**Search for the thickness of a film with (11-20) faces at which Be2CdHgS4 (P3m1) reaches a given ionisation energy**

The search looks for the thickness of a film with (11-20) faces that brings the ionisation energy of Be2CdHgS4 (P3m1) to 7.01 eV within 0.02 eV, using PBE0@PBE calculations in GPAW. Crystal structures come from a prior relaxation with PBEsol. Each run must use one of the following settings: 3.7, 5.6, 7.5 and 9.3 Å.

Run 1 at 3.7 Å: 7.11 eV.

The value from the first run, made at an end of the range, is too high. The settings left all lie on one side. The next run uses 7.5 Å and yields 6.83 eV.

The target is bracketed by 3.7 Å and 7.5 Å. A run at 5.6 Å, in between, gives 7.01 eV.

That is close enough to 7.01 eV, and no further runs are made.